This search covers 12 crystals that contain zirconium. The goal is a longitudinal speed of sound of 5.27 km/s within 0.06 km/s, and candidates are calculated one after another using PET-OMat-S in UPET.

Each candidate's mean atomic mass is known beforehand and appears in the table below.

```json
[
  {"candidate": "ZrHfCN", "structure": "P3m1", "mean atomic mass (u)": 74},
  {"candidate": "ZrHfN2", "structure": "R3m", "mean atomic mass (u)": 74},
  {"candidate": "ZrTiTa2Si4", "structure": "Pmmm", "mean atomic mass (u)": 77},
  {"candidate": "ZrTaNbN3", "structure": "P3m1", "mean atomic mass (u)": 68},
  {"candidate": "ZrHf6C4N3", "structure": "R3m", "mean atomic mass (u)": 89},
  {"candidate": "ZrNbSi2", "structure": "Pmc2_1", "mean atomic mass (u)": 60},
  {"candidate": "ZrHf2CN2", "structure": "Imm2", "mean atomic mass (u)": 81},
  {"candidate": "ZrHf2WO8", "structure": "P-4m2", "mean atomic mass (u)": 63},
  {"candidate": "ZrHf2N2", "structure": "R3m", "mean atomic mass (u)": 95},
  {"candidate": "ZrHf5N6", "structure": "P-3m1", "mean atomic mass (u)": 89},
  {"candidate": "ScZrN2", "structure": "Pmmn", "mean atomic mass (u)": 41},
  {"candidate": "ZrTaIr2Si2", "structure": "Pmn2_1", "mean atomic mass (u)": 119}
]
```

Among crystals that contain zirconium, a higher mean atomic mass has mostly gone with a lower longitudinal speed of sound in earlier results, and this guides which candidate to try next. We start with ZrHfN2. It gives 5.83 km/s. Since the value is too high, the next choice is ZrHf6C4N3, whose mean atomic mass of 89 u is higher. It yields 6.12 km/s. ZrHf6C4N3 did not follow the rule of thumb and moved the result away from the target. We continue, keeping in mind that mean atomic mass is not the whole story. To bring the value down toward the target, we try a higher mean atomic mass. ZrTaIr2Si2, at 119 u, gives 5.29 km/s. This crystal falls within the tolerance of the target, so the search ends with it.